At which strain along [100] under uniaxial stress does the band gap of NaLuC4 (Cm) reach 3.544 eV, within 0.020 eV? We answer this with calculations using HSE06@PBE in GPAW 26.7.0. These calculations start from structures relaxed with PBEsol. Only a fixed set of settings is available. These are -2, -1, 0, +1 and +2 %.

We begin with 0 %. This gives 3.391 eV. The result is below the target. We do not yet know the direction. A second run at −1 % gives 3.310 eV. A straight line through the last two runs reaches the target at about +1.9 %. The nearest available setting is +2 %. It gives 3.543 eV. The value lies within the tolerance. We stop after three runs.